Among 9 crystals that contain aluminium, we searched for one with a density of 6.522 g/cm³, within 0.300 g/cm³, calculating one candidate at a time with VASP 6.6.1 at the PW91 level.

For every candidate, the mean atomic mass was available beforehand and is given below.

```
candidate    structure  mean atomic mass (u)
NaAlPt3         P6/mmm                   127
YScAl2N4          Pmm2                    30
AlGa3SbP3         Pmm2                    56
Ti3Nb3Al2C4      P-3m1                    44
AlCu3            Fm-3m                    54
TiAl              Pnma                    37
AlCu2Pt        Heusler                    87
AlMo              R-3m                    61
Al2Rh           P4/mmm                    52
```

The choice among the candidates is guided by earlier results for crystals that contain aluminium, in which a higher mean atomic mass mostly came with a higher density.

Calculated first, AlCu2Pt has a density of 10.693 g/cm³.

Being too high, this led us to a candidate with a lower mean atomic mass, namely Ti3Nb3Al2C4 (44 u), for which the calculation gives 5.518 g/cm³.

On a linear estimate, the target should be met at a mean atomic mass near 52 u. Al2Rh, with a mean atomic mass of 52 u, is the nearest of the remaining crystals and gives 5.101 g/cm³.

The result for Al2Rh runs counter to the rule of thumb and lies further from the target, so the mean atomic mass does not settle the matter by itself. Since the result falls short of the target, we moved to a higher mean atomic mass and calculated AlMo (61 u), obtaining 6.495 g/cm³.

The target of 6.522 g/cm³ is met by AlMo, with 6.495 g/cm³, after four runs.